We have 12 crystals of space group Amm2, and we want the one whose volume per atom comes to 13.990 Å³, give or take 0.800 Å³. Each candidate gets its own PBEsol calculation in VASP 6.6.1. The mean atomic mass is known for each crystal on the list:

| candidate | mean atomic mass (u) |
|---|---|
| MnFeCo3Pd3 | 75.86 |
| YZrPt2 | 142.57 |
| FeCo3Ni4B4 | 42.55 |
| HfTi3CN3 | 47.02 |
| AlIn3Sb4 | 107.31 |
| ZrHf4NbC2N4 | 81.51 |
| Ni2PdPt3Si3 | 99.26 |
| Y2Al2SiGe | 55.42 |
| Sc3Al2GaN6 | 28.55 |
| SrCdSn2 | 109.36 |
| KLuHf2Se6 | 104.49 |
| ZnGeO3 | 37.20 |

Earlier results for crystals of space group Amm2 show that those with a higher mean atomic mass mostly have a larger volume per atom, and we use this to guide the choice.

Our first choice is Y2Al2SiGe, and we get 19.483 Å³. The result exceeds the target. The next choice, ZnGeO3, has a lower mean atomic mass of 37.20 u and gives 14.296 Å³. So this crystal is the one we wanted, and we are done.